**The mean nearest-neighbour distance of Ti2GeC (P6_3/mmc) versus the pressure, and where it meets the target**

Which pressure brings the mean nearest-neighbour distance of Ti2GeC (P6_3/mmc) to 2.265 Å, give or take 0.002 Å? The calculations below, done with MACE-MPA-0 in MACE 0.3.16, settle it. As for the grid, it covers 0, 3, 6, 9 and 12 GPa and nothing in between, since no other settings could be run.

I began at 9 GPa and got 2.244 Å. Given that pressure usually brings the atoms closer together and that the result is too low, 6 GPa is next. That run returned 2.254 Å. Drawing a straight line through the last two points puts the target near 2.7 GPa. At 3 GPa, the closest setting available, the result is 2.266 Å. That is within tolerance of the target, so the search stops here.

All runs in one place, in the order they were done:

\begin{tabular}{lr}
\hline
pressure (GPa) & mean nearest-neighbour distance (Å) \\
\hline
9 & 2.244 \\
6 & 2.254 \\
3 & 2.266 \\
\hline
\end{tabular}